Aim: find the thickness of a film with (110) faces at which MnGa (P4/mmm) has a work function of 4.380 eV, within 0.009 eV. The runs use PBE in GPAW. We can run at 3.8, 7.7, 11.5 and 15.3 Å and at no other settings.

At 15.3 Å the calculation returns 4.548 eV. Value too high on the first run, at the limit of the range. With only one side left to try, 11.5 Å is the obvious next step. It returns 4.546 eV. Going the right way, though not yet far enough. At 7.7 Å the result is 4.475 eV. The change was in the right direction but too small, so 3.8 Å, further along, is tried next. It gives 4.374 eV. This meets the target of 4.380 eV to within the tolerance, and the search ends.

Summary of the runs, in chronological order:

| thickness (Å) | work function (eV) |
|---|---|
| 15.3 | 4.548 |
| 11.5 | 4.546 |
| 7.7 | 4.475 |
| 3.8 | 4.374 |